For RhSbSe (P2_13), the formation energy depends on the share of Rh replaced by Ir. Using r2SCAN in VASP 6.6.1, we search for the share of Rh replaced by Ir that gives -0.625 eV/atom, within 0.004 eV/atom. Consider only 0, 25, 50, 75 and 100 %, since runs at any other setting are not possible here.

Start with 0 %. The result is -0.643 eV/atom.

The first value is too low, and it was obtained at an end of the range. Only one direction is left. Setting 25 % gives -0.623 eV/atom.

The result is within the tolerance of the target value, so no further run is needed. The search took two runs.

An interpolation between the calculated points places an exact -0.625 eV/atom at roughly 22.5 %.